Calculations in VASP with optPBE-vdW are used here. They should find the pressure at which HgF (I4/mmm) reaches a mean nearest-neighbour distance of 2.2074 Å, within 0.0006 Å. The choice of settings is fixed. Calculations can be done at 0, 0.5, 1 and 1.5 GPa, and at no other values.

First try: 0 GPa. This gives 2.1960 Å. The first run used the setting at one end of the range. Its result was too low. Only settings on one side remain, so 1 GPa comes next. It gives 2.2040 Å. Draw a straight line through the last two results. It hits the target at about 1.42 GPa. We run the nearest setting, 1.5 GPa, and get 2.2074 Å. It meets the tolerance. In total the search took three runs.

Here are the runs, in the order in which they were carried out.

| pressure (GPa) | mean nearest-neighbour distance (Å) |
|---|---|
| 0 | 2.1960 |
| 1 | 2.2040 |
| 1.5 | 2.2074 |